Matching a required net spin moment per atom within a set of crystals of four elements

The aim is to find, among 9 crystals of four elements, one with a net spin moment per atom of 0.66 μB to within 0.04 μB. I compute the net spin moment per atom for one candidate at a time using SCAN in VASP 6.6.1. Before these calculations, I relaxed the crystal structures with a different method, rev-vdW-DF2. I start from the density of states near the Fermi level values of the candidates, known from earlier calculations and collected in the following table.

```json
[
  {"candidate": "VWSeS3 (P3m1)", "DOS within 0.2 eV of the Fermi level (states/eV per atom)": 0.18},
  {"candidate": "FeCuTeO (P4/nmm)", "DOS within 0.2 eV of the Fermi level (states/eV per atom)": 0.64},
  {"candidate": "CrWSb2Cl2 (P-6m2)", "DOS within 0.2 eV of the Fermi level (states/eV per atom)": 0.86},
  {"candidate": "VMoSe2S2 (P-6m2)", "DOS within 0.2 eV of the Fermi level (states/eV per atom)": 0.29},
  {"candidate": "VGe2SbTe5 (P3m1)", "DOS within 0.2 eV of the Fermi level (states/eV per atom)": 0.38},
  {"candidate": "FeCuSO (P4/nmm)", "DOS within 0.2 eV of the Fermi level (states/eV per atom)": 0.52},
  {"candidate": "TiSiSnC (R3m)", "DOS within 0.2 eV of the Fermi level (states/eV per atom)": 0.49},
  {"candidate": "InFePI (P4mm)", "DOS within 0.2 eV of the Fermi level (states/eV per atom)": 0.63},
  {"candidate": "VWTeSe3 (P3m1)", "DOS within 0.2 eV of the Fermi level (states/eV per atom)": 0.18}
]
```

Among crystals of four elements, a higher density of states near the Fermi level has mostly gone with a larger net spin moment per atom in earlier results, and I rely on this to choose among the candidates.

I begin with VWSeS3 and find a net spin moment per atom of 0.15 μB. With the result below the target, I move to TiSiSnC, whose density of states near the Fermi level of 0.49 states/eV per atom is higher. The calculation gives 0.13 μB. TiSiSnC does not follow the rule of thumb, indicating that factors other than the density of states near the Fermi level also count. With the result below the target, I move to CrWSb2Cl2, whose density of states near the Fermi level of 0.86 states/eV per atom is higher. The calculation gives 0.67 μB. I therefore take this crystal as the one I was looking for, since its result meets the target within the tolerance. In total I made three runs.